We wish to determine the pressure for which Mg4Zn3O7 (R3m) has a lattice parameter c of 50.663 Å, allowing a tolerance of 0.030 Å. Each trial is a calculation with rigid-ion Morse, carried out in LAMMPS. The admissible settings for a run are 0, 2, 4 and 8 GPa. No other values can be treated.

The calculation at 0 GPa, our starting point, gives 51.045 Å.

Because pressure usually shortens the lattice parameters, a result that is too high tells us on which side of the current setting to look. The next run uses 4 GPa and yields 50.684 Å.

The result is within the tolerance, so the target of 50.663 Å is met and no further runs are needed.